### Finding the biaxial strain in the (001) plane that gives SrCaTiPbO6 (I-4) a chosen density

The aim here is to find the biaxial strain in the (001) plane that gives SrCaTiPbO6 (I-4) a density of 6.015 g/cm³ within 0.009 g/cm³. All calculations were done with MACE-MPA-0 in MACE 0.3.16. Only -2.25, -1.5, -0.75 and 0 % can be used as settings.

I started at 0 %, which gives 5.963 g/cm³. At this point the result was too low. It is known that stretching a crystal usually lowers its density, so the next run used −1.5 % and gave 6.079 g/cm³. A straight line through the last two runs reaches the target at about −0.67 %. The nearest available setting is −0.75 %, which gives 6.021 g/cm³. The run at −0.75 % gives 6.021 g/cm³, which meets the target of 6.015 g/cm³.